## Which strain along [1-100] under uniaxial stress gives NaSn2As2 (R-3m) the uniaxial stress I want

This page records a search for the strain along [1-100] under uniaxial stress that brings the uniaxial stress of NaSn2As2 (R-3m) to 0.4 GPa (tolerance 0.1 GPa), using PBEsol in VASP 6.6.1. The only settings available for runs are -1.5, -0.75, +0.75 and +1.5 %.

First run: -0.75 %, result -0.5 GPa. The result so far is too low. Since more stretching needs more tensile stress, I moved to +0.75 %, which gives 0.4 GPa. That is close enough to 0.4 GPa, so I ended the search here.